Finding a crystal with a chosen density among crystals of the CdI2 type

The aim is to find which of 14 crystals of the CdI2 type has a density of 4.8 g/cm³ to within 0.4 g/cm³. Candidates are taken one at a time and calculated with HSE06 in the unnamed code. We start from the known mean atomic mass of each candidate, listed here.

\begin{tabular}{lr}
\hline
candidate & mean atomic mass (u) \\
\hline
Zr2N & 65.5 \\
BaGe2 & 94.2 \\
CoTe2 & 104.7 \\
Zr2C & 64.8 \\
SiTe2 & 94.4 \\
BaSi2 & 64.5 \\
Ta2C & 124.6 \\
Ti2C & 35.9 \\
Hf2C & 123.0 \\
Ti2N & 36.6 \\
Cu2Ir & 106.4 \\
Nb2C & 65.9 \\
V2C & 38.0 \\
BaPb2 & 183.9 \\
\hline
\end{tabular}

To choose among the candidates, we relied on a trend seen in earlier results for crystals of the CdI2 type: a higher mean atomic mass mostly comes with a higher density.

For Ta2C, the first candidate, the calculated density is 15.1 g/cm³.

To bring the value down, we take Ti2C, which has a lower mean atomic mass (35.9 u). This gives 4.6 g/cm³.

The result for Ti2C is 4.6 g/cm³, close enough to 4.8 g/cm³. That ends the search after two runs.